## Which biaxial strain in the (11-20) plane brings InAg9Sn2 (P-6m2) to the wanted mean nearest-neighbour distance?

We look for the biaxial strain in the (11-20) plane at which the mean nearest-neighbour distance of InAg9Sn2 (P-6m2) reaches 2.924 Å, within 0.003 Å, and answer this with PET-OMat-S calculations in UPET 0.3.1. At present the workflow accepts just the settings -2.4, -1.2, 0, +1.2 and +2.4 %.

The first run, at 0 %, gives 2.944 Å.
The current value is too high, and stretching a crystal usually moves its atoms apart. The next run therefore uses -2.4 % and returns 2.903 Å.
Drawing a straight line through the last two results, we expect the target at about -1.2 %. The closest setting we can use is -1.2 %, which gives 2.922 Å.
The value is close enough to 2.924 Å, so no further runs follow.